Finding the strain along [001] under uniaxial stress that gives AlGa7As5P3 (Cm) the wanted uniaxial stress

The question here is at which strain along [001] under uniaxial stress the uniaxial stress of AlGa7As5P3 (Cm) reaches 1.12 GPa, within 0.30 GPa. I answer it with calculations using GFN1-xTB in tblite. Runs are possible only at the following settings: -3, -1.5, +1.5 and +3 %.

The first run, at −3 %, gives −2.67 GPa. So far the result is too low. It is known that more stretching needs more tensile stress. That points to +1.5 % as the next setting, and it gives 1.30 GPa. This lies within the tolerance of the target, so the search ends here. By interpolation, the value would be exactly 1.12 GPa near +1.30 %.